**Crystals that contain nickel: looking for a chosen maximum zone-centre phonon frequency without LO shift**

This search covers 17 crystals that contain nickel. The goal is a maximum zone-centre phonon frequency without LO shift of 134.8 cm⁻¹ within 20.0 cm⁻¹, and we calculate candidates one at a time using LDA in CP2K.

Below is the volume per atom of each candidate, as found in earlier calculations.

```
candidate,volume per atom (Å³)
CdNi3C (Pm-3m),10.8
CoNiO2 (R-3m),9.0
NiSnSb (half-Heusler),20.0
NiP2 (C2/c),13.8
NiGe2 (fluorite),14.7
NiAs (NiAs type),13.5
NiAg3 (P4/mmm),14.7
TiNiSi (half-Heusler),13.6
NiO (P4_2/mmc),9.2
Ni3Si (Cu3Au type),10.1
Ni3Ge (Cu3Au type),10.6
FeNi (P4/mmm),10.5
NiSbTe4 (P2/m),26.0
CdNiO4 (Imma),14.0
Ni3Sn2Bi2 (Cm),18.4
AlNi3C (Pm-3m),10.1
Al3Ni2Ag (P2/m),12.8
```

In earlier results for crystals that contain nickel, the ones whose volume per atom is larger mostly have a maximum zone-centre phonon frequency without LO shift that is lower, so the volume per atom is a useful guide here.

1. The first candidate is NiGe2, and its maximum zone-centre phonon frequency without LO shift comes out as 206.3 cm⁻¹.
2. The value lies above the target, and Ni3Sn2Bi2, whose volume per atom of 18.4 Å³ is larger, is tried next. The result is 222.8 cm⁻¹.
3. The step to Ni3Sn2Bi2 went against expectations and away from the target. The volume per atom alone does not decide the outcome, and we continue from here. Being too high, this points towards a larger volume per atom. The candidate NiSnSb, with a volume per atom of 20.0 Å³, gives 141.7 cm⁻¹.

This crystal meets the requirement, which finishes the search after three runs.